## Selection from crystals of four elements on the basis of minimum direct gap

This memo sets out a search among 10 crystals of four elements for a minimum direct gap of 0.7 eV within 0.1 eV, calculating one candidate at a time with HSEsol in the unnamed code. The crystal structures were relaxed beforehand with rVV10. For guidance, the mean atomic mass of each candidate, already known, is tabulated below.

| candidate | mean atomic mass (u) |
|---|---|
| Ba2TiSnO6 (P4/mmm) | 54 |
| TiSn3Se3S5 (P3m1) | 67 |
| Sr2TiSnO6 (P4/mmm) | 44 |
| HfPtSe2S2 (P2/m) | 99 |
| GaB3P2N2 (Pmm2) | 24 |
| Ca2TiSnO6 (P4mm) | 34 |
| GeSb2Te3Se (R3m) | 111 |
| Zr3TiSe3S5 (P3m1) | 60 |
| ScGeSbS4 (R3m) | 53 |
| ScGe2SbTe5 (P3m1) | 106 |

The selection draws on earlier results for crystals of four elements, in which a higher mean atomic mass has mostly been accompanied by a smaller minimum direct gap.

The first calculation, for TiSn3Se3S5, yields 1.1 eV.

The value exceeds the target. We therefore moved to HfPtSe2S2, whose mean atomic mass is higher at 99 u, and obtained 1.4 eV.

HfPtSe2S2 departs from the rule of thumb, its result lying further from the target, so the mean atomic mass alone is an imperfect guide. Being too high, this points towards a higher mean atomic mass. The candidate GeSb2Te3Se, with a mean atomic mass of 111 u, gives 0.3 eV.

The last two results, joined by a straight line, point to a mean atomic mass of about 107 u. ScGe2SbTe5, with 106 u, is the closest remaining candidate and gives 0.7 eV.

The result lies within tolerance of the target of 0.7 eV, so the search closes with this crystal.